This section determines the biaxial strain in the (0001) plane for which PbIBr (P3m1) has a mean nearest-neighbour distance of 3.132 Å, with a tolerance of 0.001 Å. The calculations were done with VASP 6.6.1 at the rev-vdW-DF2 level. Runs are limited to -0.8, 0, +0.8 and +1.6 %.

A first calculation at 0 % yields 3.127 Å.

The current result is too low. Since stretching a crystal usually moves its atoms apart, the next run uses +0.8 %, on the side this indicates. It gives 3.132 Å.

The deviation from the target is within the tolerance, which ends the search.